The aim is to find which of 12 crystals that contain arsenic has a minimum direct gap of 0.783 eV, within 0.040 eV. The minimum direct gap is calculated with AM05 in VASP 6.6.1, one candidate at a time. Structural relaxation preceded these calculations and was done with r2SCAN.

The table lists the known mean atomic mass of every candidate.

```
candidate    structure  mean atomic mass (u)
AlInBAs3            Cm                    63
AlGa2As2P         P3m1                    58
Al5SbAs3P          R3m                    51
GaInAsP         Pmc2_1                    73
Al5AsP3N          Imm2                    32
Rb2KAsF6         Fm-3m                    40
Ga3AsP2          P-4m2                    58
Al3In2As3P2        R3m                    60
AlInAsP            R3m                    62
B5SbAs3P           R3m                    43
SnAs2H5CI3        Amm2                    56
B6AsN5              Cm                    17
```

For crystals that contain arsenic, earlier results show that a higher mean atomic mass mostly goes with a smaller minimum direct gap, and the choice of candidates follows this. First, SnAs2H5CI3 is calculated: 1.193 eV. To lower the result, AlInAsP is chosen for its higher mean atomic mass of 62 u. It gives 0.802 eV. The result is within tolerance, and the search ends with this crystal after two runs.